Our task is to locate the strain along [001] under uniaxial stress that brings the volume per atom of Al3InP4 (P-43m) to 21.66 Å³, within 0.01 Å³, by means of PBE+D3(BJ) calculations in SIESTA. Runs may be carried out at -1, -0.5, 0, +0.5 and +1 %, and at no other settings.

The calculation at 0 %, our starting point, gives 21.72 Å³. As the value found so far is too high and stretching a crystal usually gives it more volume, the search continues with -1 %. The result at this setting is 21.66 Å³. This agrees with the target within the tolerance, and the search concludes.